We look for a crystal with a maximum gap near the Fermi level of 3.09 eV, allowing 0.20 eV. There are 11 candidates, all gallium-doped crystals. The calculations use HSE06 in the unnamed code, one candidate at a time.

We already have the distance to the site's neighbours of each candidate from earlier calculations. They are listed below.

```
candidate   crystal structure                      defect  mean distance to neighbours (Å)
In2CdO4                spinel  Ga-doped, cell of 56 atoms                             2.03
YAl3B4O12                 R32  Ga-doped, cell of 40 atoms                             1.76
SiO2                    I-42d  Ga-doped, cell of 48 atoms                             1.81
InCuTe2                 I-42d  Ga-doped, cell of 32 atoms                             2.67
InBiO3                    R3c  Ga-doped, cell of 40 atoms                             2.06
AlAg2BS4                  I-4  Ga-doped, cell of 40 atoms                             2.26
ZnAg2I4                Pmn2_1  Ga-doped, cell of 28 atoms                             2.82
CdAg2SiS4              Pmn2_1  Ga-doped, cell of 32 atoms                             2.28
SrB2C2                 I4/mcm  Ga-doped, cell of 40 atoms                             1.84
ZnAg2SiTe4                I-4  Ga-doped, cell of 40 atoms                             2.63
In2Si2O7                Fd-3m  Ga-doped, cell of 44 atoms                             1.96
```

The rule for gallium-doped crystals is simple. A larger distance to the site's neighbours mostly comes with a smaller maximum gap near the Fermi level. So distance to the site's neighbours guides the search.

The calculation for Ga-doped InCuTe2 comes first. It gives a maximum gap near the Fermi level of 1.08 eV. This is too low, so we need a smaller distance to the site's neighbours. Ga-doped CdAg2SiS4 has 2.28 Å. Its result is 2.13 eV. Linear estimate for the distance to the site's neighbours: about 1.92 Å. Nearest remaining candidate: Ga-doped In2Si2O7, with 1.96 Å. Result: 3.12 eV. So this is the crystal we wanted. It meets 3.09 eV.